To find a crystal among 10 films with (001) faces that contain tungsten whose surface energy equals 4.017 J/m² within 0.100 J/m², we calculated the surface energy candidate by candidate using PBEsol in VASP 6.6.1.

The candidates and their mean nearest-neighbour distance, taken from earlier calculations, are summarised in the following table.

\begin{tabular}{lrrr}
\hline
candidate & crystal structure & film & mean nearest-neighbour distance (Å) \\
\hline
WSi2(001) & I4/mmm & 7.8 Å & 2.548 \\
MgWO4(001) & P2/c & 9.9 Å & 1.853 \\
W2C(001) & Pbcn & 7.8 Å & 2.076 \\
NiWO4(001) & P2/c & 7.4 Å & 1.851 \\
ZnWO4(001) & P2/c & 9.8 Å & 1.846 \\
TiW2(001) & Fmmm & 6.7 Å & 2.678 \\
Ti2NbWO8(001) & Immm & 10.2 Å & 1.919 \\
AgW2(001) & Fmmm & 13.9 Å & 2.695 \\
WPbO4(001) & I4\_1/a & 8.9 Å & 1.920 \\
W3Si4Ge2(001) & C2/m & 4.5 Å & 2.500 \\
\hline
\end{tabular}

Since earlier results for films with (001) faces that contain tungsten show that a higher surface energy is mostly found where the mean nearest-neighbour distance is larger, the search was directed accordingly. The first candidate, Ti2NbWO8(001), gives a surface energy of 0.796 J/m². The value falls short of the target, and we therefore selected AgW2(001), whose mean nearest-neighbour distance of 2.695 Å is larger. Its calculation gives 4.047 J/m². This candidate is accordingly the crystal in question, which brought the search to an end.